## Which strain along [11-20] under uniaxial stress gives Ga3InSe2S2 (P3m1) the wanted minimum direct gap

We searched for the strain along [11-20] under uniaxial stress that gave Ga3InSe2S2 (P3m1) a minimum direct gap of 0.77 eV, within 0.01 eV. The calculations used PBE+D3(BJ) in GPAW. Runs were possible only at -1, 0, +1 and +2 %.

First we tried 0 %. That gave 0.84 eV. The value lay above the target. One run could not tell us which way to move. At +2 %, we got 0.70 eV. Fitting a straight line to the last two points gave about +1.0 %. At +1 %, the nearest available setting, the value was 0.77 eV. The target was 0.77 eV, and this result fell within the tolerance. The search ended.